**Which of the crystals of two elements has the wanted Young's modulus**

Task: pick out, from 9 crystals of two elements, one with a Young's modulus of 269 GPa (within 8 GPa). The Young's modulus comes from MACE-MPA-0 runs in MACE, one crystal per run. From earlier calculations we have the volume per atom of all candidates. The table lists them.

```
candidate   structure  volume per atom (Å³)
Ni7Ru           Fm-3m                  11.4
Sn3P4           P-43m                  25.8
Al3Fe      Cu3Au type                  14.0
Co4Rh          I4/mmm                  11.7
Pd5Pt3           Cmm2                  15.5
CoNi3            Cmmm                  10.9
In3Ag2          P-3m1                  23.8
FeCo7            Fmmm                  11.1
Au3Pt      Cu3Au type                  17.4
```

We use a rule from earlier results for crystals of two elements. A larger volume per atom usually comes with a lower Young's modulus. This guides the choice.

The first candidate is Ni7Ru. Its Young's modulus comes out at 254 GPa. That is too low. So we pick a crystal with a smaller volume per atom: CoNi3, whose volume per atom is 10.9 Å³. It gives 273 GPa. The search ends here. This crystal is the one.